Exercise: which of 13 point defects in crystals that contain barium has a change in volume per atom of −1.4 %, within 0.2 %? The change in volume per atom is calculated with r2SCAN in GPAW 26.7.0, one candidate at a time.

Earlier calculations give the distance to the site's neighbours of each candidate. They are listed below.

```
candidate,crystal structure,defect,mean distance to neighbours (Å)
BaMg14Ga,Amm2,7.14% Sn,3.25
BaCdSbF,P4/nmm,25% Si,2.74
BaB6,Pm-3m,"La-doped, cell of 28 atoms",3.11
BaPd2As2,P4/mmm,25% K,3.54
Ba3Si4,P4_2/mnm,"La-doped, cell of 28 atoms",3.27
Ba2Pd4BiAs3,I4mm,25% Cu,2.55
Ba2S3,I4_1md,25% Y,2.82
BaMg2Bi2,P-3m1,25% Sn,2.96
BaAl9Fe2,P6/mmm,"Ni-doped, cell of 24 atoms",2.48
BaCuP,P6_3/mmc,"Ge-doped, cell of 24 atoms",2.49
BaPtGe,P2_13,25% K,3.80
BaAl2O4,P6_322,"S-doped, cell of 42 atoms",2.24
Ba2ZrSnO6,P4/mmm,16.7% N,2.11
```

Earlier results for point defects in crystals that contain barium show that those with a larger distance to the site's neighbours mostly have a smaller change in volume per atom. We use this to choose the next candidate.

Start with BaMg2Bi2 with 25% Sn. Its change in volume per atom is −0.5 %. The value exceeds the target. Next is BaMg14Ga with 7.14% Sn, with a larger distance to the site's neighbours, namely 3.25 Å. The calculation gives 0.0 %. For BaMg14Ga with 7.14% Sn the value moved the wrong way. The rule of thumb fails here. The distance to the site's neighbours alone does not decide the result. We continue. We are too high. A crystal with a larger distance to the site's neighbours should help. BaPd2As2 with 25% K has 3.54 Å and gives −1.3 %. This crystal is the one we were looking for.